This workflow looks for the share of Pb replaced by Sn that brings the lattice parameter a of PbS (rock salt) to 5.793 Å, with a tolerance of 0.008 Å. The calculations use LDA in VASP 6.6.1. No run can be made at settings other than 0, 25, 50, 75 and 100 %.

A first run is made at 75 %. It gives 5.736 Å.

The result lies below the target. With only one run, the direction is not yet known, so the next run is placed at 100 %. It gives 5.692 Å.

The last two results define a straight line that reaches the target at about 43 %. Since the closest setting available is 50 %, the next run uses it and gives 5.776 Å.

The direction was right, and the next run goes further along it, to 25 %. The result there is 5.816 Å.

The search ends without a setting inside the tolerance. Between 25 % and 50 %, two adjacent settings, the result passes through 5.793 Å, yet neither run is close enough. The nearer one is 50 %, giving 5.776 Å, and a linear estimate puts the target at roughly 39 %.